### Determination of the pressure at which AlBPN (P3m1) attains a target isotopically pure lattice thermal conductivity at 300 K

The pressure at which the isotopically pure lattice thermal conductivity at 300 K of AlBPN (P3m1) reaches 209.79 W/(m K), within 2.00 W/(m K), was sought by calculations at the PBEsol level with Quantum ESPRESSO. Calculations can be performed only at the following settings: 0, 2, 4 and 8 GPa.

The starting point was 0 GPa, for which 197.72 W/(m K) was found.

A value below the target was obtained in the first run, which used a setting at one end of the range. The search is therefore continued on the one remaining side, with 2 GPa. The result is 208.48 W/(m K). The target of 209.79 W/(m K) is thus met within the tolerance, and the search is ended after two runs.